The task is to find which of 9 crystals that contain boron has a minimum direct gap of 0.780 eV, to within 0.100 eV. We work through the candidates one by one. The calculations use r2SCAN in VASP 6.6.1. The structures used here come from an earlier relaxation with PBEsol. We already know the mean atomic mass for all candidates. The table shows these values.

```
candidate	structure	mean atomic mass (u)
MgTiB2O6	R-3	19
Sc2B3N5	R3m	19
LiGeBO4	I-4	22
Y3Sc2B3N8	Pm	31
GaBP2	P3m1	36
Al2InBP4	Pmm2	38
Sc2In3B3N8	Pm	36
AlB2SbP2	P3m1	39
Al2BP3	I-4m2	26
```

Earlier results for crystals that contain boron show a trend. Those with a higher mean atomic mass mostly have a smaller minimum direct gap. I used this to choose the next candidate.

For Sc2In3B3N8, the first candidate, we get 1.231 eV. The value is too high, so the next crystal needs a higher mean atomic mass. We try Al2InBP4 (38 u) and get 0.895 eV. We draw a straight line through the last two results. It meets the target at a mean atomic mass of about 39 u. The nearest remaining crystal is AlB2SbP2 (39 u). Its result is 0.741 eV. The value is close enough to 0.780 eV. This crystal is the answer.